We search 8 crystals of three elements for one with an effective hole mass of 1.55 mₑ, within 0.06 mₑ. Each candidate is calculated in turn with PW91 in FLEUR. All calculations start from structures relaxed with r2SCAN.

From earlier calculations, the candidates have the following band gaps.

```
candidate         structure  band gap (eV)
Pb3SeS2              I4/mmm          0.382
SrClF                P4/nmm          5.931
GeClF                P4/nmm          2.506
BaClF                P4/nmm          5.436
BaSrO4               P4/mmm          2.590
CsPbBr3    cubic perovskite          1.675
RbNbN2                 R-3m          0.818
Na3LiH4               Pm-3m          3.606
```

In earlier results for crystals of three elements, a larger band gap usually came with a larger effective hole mass. The search makes use of this.

First we calculate Na3LiH4 and obtain 1.03 mₑ. The result is below the target. Next is BaClF, with a larger band gap of 5.436 eV, which gives 1.56 mₑ. With 1.56 mₑ, BaClF meets the target of 1.55 mₑ, after two runs.